The search covers 14 antimony-doped crystals, with the goal of a substitution energy of 2.86 eV within 0.10 eV. One candidate at a time is calculated with PET-OMAD-S, run in UPET 0.3.1.

The table below gives the distance to the site's neighbours of each candidate, taken from earlier calculations.

```
candidate    crystal structure                      defect  mean distance to neighbours (Å)
HgZnTe2                  I-42d  Sb-doped, cell of 32 atoms                             2.64
Nb4As3P                     Cm  Sb-doped, cell of 48 atoms                             2.69
Si3Ge3Sn2                   Cm  Sb-doped, cell of 32 atoms                             2.72
Si5Ge                     C2/m  Sb-doped, cell of 36 atoms                             2.58
HgSn2Pb3Se6                P-1  Sb-doped, cell of 36 atoms                             2.92
Sc5Pb3                P6_3/mcm  Sb-doped, cell of 32 atoms                             3.14
Ta2O2F3                   C2/c  Sb-doped, cell of 28 atoms                             2.44
TiSi3C4                   P3m1  Sb-doped, cell of 32 atoms                             2.08
Hg2TeS                     R3m  Sb-doped, cell of 28 atoms                             2.70
Si7Ge                     Pmm2  Sb-doped, cell of 32 atoms                             2.57
Si4GeSn2C5                  Cm  Sb-doped, cell of 36 atoms                             2.13
Cs2GeCS                  P-6m2  Sb-doped, cell of 35 atoms                             2.38
SiGe3                   P6_3mc  Sb-doped, cell of 32 atoms                             2.63
AlMoGe                  P3_212  Sb-doped, cell of 27 atoms                             2.77
```

In earlier results for antimony-doped crystals, candidates with a larger distance to the site's neighbours have mostly had a lower substitution energy. This is used here to narrow the choice. Starting with Sb-doped Si3Ge3Sn2, we obtain 0.49 eV. The value is below the target. The next candidate therefore has a smaller distance to the site's neighbours: Sb-doped TiSi3C4, at 2.08 Å, gives 2.81 eV. Its result matches the target of 2.86 eV within the tolerance, so the search stops after two runs with this crystal.